### A search over crystals that contain tellurium for a set minimum direct gap

The task is to find, among 9 crystals that contain tellurium, a crystal whose minimum direct gap is 2.945 eV. A deviation of 0.100 eV is allowed. The calculations use HSEsol in VASP, one crystal after another. The structures used here come from an earlier relaxation with r2SCAN. The mean atomic mass is known in advance for each crystal. Here are the values.

\begin{tabular}{lrr}
\hline
candidate & structure & mean atomic mass (u) \\
\hline
Sn4PbTe5 & I4/mmm & 132.0 \\
GeSn2Te2Se & P3m1 & 107.4 \\
Mg5Te4S & I-4m2 & 66.4 \\
MgPb2TeO6 & Fm-3m & 66.2 \\
Zn6Te2Se3S & P3m1 & 76.4 \\
GeSn4PbTe6 & C2/m & 126.7 \\
CdPb2Te3 & P-3m1 & 151.6 \\
Pb3Te2Se & C2/m & 159.3 \\
Sr2MgTeO6 & Fm-3m & 42.3 \\
\hline
\end{tabular}

To choose, we look at earlier results for crystals that contain tellurium. There, a smaller minimum direct gap mostly goes with a higher mean atomic mass.

1. The first candidate is MgPb2TeO6. Its minimum direct gap comes out as 4.130 eV.
2. The result lies above the target. So we turn to GeSn2Te2Se, which has a higher mean atomic mass of 107.4 u. Its value is 0.605 eV.
3. By a linear estimate, the target needs a mean atomic mass of about 80.1 u. The nearest crystal left is Zn6Te2Se3S, with 76.4 u. Its value is 1.289 eV.
4. Too low. We move to a lower mean atomic mass and choose Mg5Te4S (66.4 u). This gives 2.914 eV.

This matches the target of 2.945 eV, so this crystal is the answer.